**Tuning the density of Ti (fcc) by biaxial strain in the (110) plane**

Ti (fcc), density. Want 4.502 g/cm³, within 0.010 g/cm³. Will scan biaxial strain in the (110) plane. PBE calculations in GPAW 26.7.0. Settings are limited to -3, -1.5, 0, +1.5 and +3 %. Other values cannot be run.

Run 1, at +3 %, gives 4.434 g/cm³. The result is too low. From physics, stretching a crystal usually lowers its density. So the search goes to +1.5 %. It gives 4.508 g/cm³. The result is within the tolerance. The search is finished after two runs.